Among 11 films with (100) faces that contain sulfur, which one has a band gap of 1.9 eV, within 0.1 eV? To answer this, we calculate the band gap with r2SCAN in VASP 6.6.1, one candidate after another.

We begin with known results. Earlier calculations provide the mean nearest-neighbour distance of each candidate, as listed below.

\begin{tabular}{lrrr}
\hline
candidate & crystal structure & film & mean nearest-neighbour distance (Å) \\
\hline
TlS(100) & I4/mcm & 11.5 Å & 2.7517 \\
Pb2SeS(100) & P4/nmm & 4.2 Å & 2.7720 \\
Li2SO4(100) & P2\_1/c & 8.1 Å & 1.5951 \\
MgCd2S3(100) & Pmn2\_1 & 8.2 Å & 2.4408 \\
BPS4(100) & I-4 & 7.9 Å & 1.9333 \\
CdHgS2(100) & Pmn2\_1 & 12.7 Å & 2.4953 \\
ZrHfS4(100) & I-4m2 & 5.1 Å & 2.4149 \\
CdPb2S3(100) & Immm & 8.0 Å & 2.5838 \\
Cd5SeS4(100) & Imm2 & 4.2 Å & 2.4782 \\
SnPbTeS(100) & Pmmn & 6.5 Å & 2.8504 \\
Cd5Se2S3(100) & I-4m2 & 8.4 Å & 2.5284 \\
\hline
\end{tabular}

Earlier results for films with (100) faces that contain sulfur show a pattern. Those with a larger mean nearest-neighbour distance mostly have a smaller band gap. This guides the choice of candidates. The search starts with MgCd2S3(100), which gives 2.6 eV. Too high. We move to a larger mean nearest-neighbour distance and select Cd5Se2S3(100), with 2.5284 Å. There the value is 1.9 eV. The search is complete after two runs. This is the crystal sought.